The aim is to find the strain along [100] under uniaxial stress at which SrCaRu2O6 (I-42m) has a volume per atom of 12.143 Å³, to within 0.010 Å³. Runs are made with PBE in VASP. The available settings are -3, -1.5, 0, +1.5 and +3 %. Runs at other values are not possible.

The first run, at +3 %, gives 12.211 Å³. Current value: too high. Because stretching a crystal usually gives it more volume, the search moves toward 0 %. Result: 12.080 Å³. A linear estimate through the two latest runs points to about +1.4 %. Taking the nearest setting, +1.5 %, we obtain 12.145 Å³. Since this lies within the tolerance, the setting is accepted and the search ends.